Finding the biaxial strain in the (111) plane that gives YZn (CsCl type) a chosen in-plane stress

The aim is to find the biaxial strain in the (111) plane that gives YZn (CsCl type) an in-plane stress of -1.6 GPa, to within 0.3 GPa. Runs with LDA in the unnamed code settle the question. Runs are available only at the following settings: -2, -1, +1 and +2 %.

A first run at -2 % yields -3.1 GPa. At this point the value is too low. We know that more stretching needs more tensile stress. Following that, the next choice is +1 %, and the result is 1.4 GPa. A linear estimate from the last two runs points to about -1.0 %. The run is made at -1 %, the nearest available setting, and yields -1.5 GPa. That is within the tolerance, so the search ends here.